## The longitudinal speed of sound of crystals of space group R3m and the search for a target value

Which of 12 crystals of space group R3m has a longitudinal speed of sound of 3.8 km/s, within 0.2 km/s? We calculated the longitudinal speed of sound with PET-OMat-S in UPET, one candidate at a time. The mean atomic mass of each candidate is known and given in the table.

```
candidate     mean atomic mass (u)
In8SbAs2P5                   84.06
Al2In5Sb2P5                  73.32
NiCuRu2                      81.09
Al7As3P4                     38.40
PtGeTeS                     106.84
GaBN2                        27.14
GaIn3SbAs3                   95.09
GaIn6SbAs6                   95.00
Mg2Hg6Te6SeS                133.05
ZnSiAsP                      49.84
In2Au2SnSb                  144.01
ScAlAs2                      55.45
```

We guided the choice by a trend seen in earlier results for crystals of space group R3m. Those with a higher mean atomic mass mostly show a lower longitudinal speed of sound.

The first calculation, for Al7As3P4, gives 6.8 km/s. The result exceeds the target. PtGeTeS, with its higher mean atomic mass of 106.84 u, gives 3.5 km/s. A linear estimate places the target near a mean atomic mass of 100.62 u. The closest remaining candidate is GaIn3SbAs3, with 95.09 u, which gives 3.9 km/s. It is therefore the crystal we were looking for. The search took three runs.